# The density of LaNbO4 (I4_1/a) as a function of pressure

At which pressure does the density of LaNbO4 (I4_1/a) come to 6.108 g/cm³, within 0.020 g/cm³? I answered this with PBE calculations in the unnamed plane-wave code. The available settings are 0, 3, 6 and 9 GPa. No runs are possible between or beyond these values.

I began with a run at 0 GPa and got 5.671 g/cm³. The value so far is too low. Since pressure raises the density, I moved to 6 GPa, which gave 5.967 g/cm³.

The last two runs put the target at about 8.9 GPa on a straight line. At 9 GPa, the nearest available setting, I got 6.103 g/cm³. Since this lies within the tolerance, no further runs were needed. The search took three runs in total.